For SrZrTe6 (single layer), we search for the biaxial strain in its plane that gives a mean nearest-neighbour distance of 3.084 Å within 0.002 Å, calculating each setting with PBEsol in VASP 6.6.1. Keep in mind that calculations are available only at -0.75, 0, +0.75 and +1.5 %, so the answer has to be one of these settings.

We start at 0 % and obtain 3.067 Å. So far the result is too low. Recall that stretching a crystal usually moves its atoms apart. Following that, we try +0.75 % next and obtain 3.078 Å. Drawing a straight line through the last two results, we expect the target at about +1.16 %. The nearest setting we can use is +1.5 %, and it gives 3.088 Å. The search ends without a match. The neighbouring settings +0.75 % and +1.5 % give results on either side of 3.084 Å, and both fall outside the tolerance. Of the two, +1.5 % comes closest, at 3.088 Å. Interpolating linearly between them puts the target at about +1.20 %.